Finding the biaxial strain in the (100) plane that gives Sb4Te3S3 (C2/m) a set mean nearest-neighbour distance

At which biaxial strain in the (100) plane does the mean nearest-neighbour distance of Sb4Te3S3 (C2/m) come to 2.802 Å, within 0.001 Å? We find out with PBE+D3(BJ) in CP2K 2026.2. We restrict the search to the settings we can compute, which are -1.5, -0.75, 0, +0.75 and +1.5 %.

We start at 0 %. The result is 2.796 Å.

Our current result is too low. Because stretching a crystal usually moves its atoms apart, we choose +1.5 % next. That run gives 2.809 Å.

A straight line through the last two runs reaches the target at about +0.69 %. The nearest available setting is +0.75 %. It gives 2.802 Å.

This meets the target of 2.802 Å. The search ends.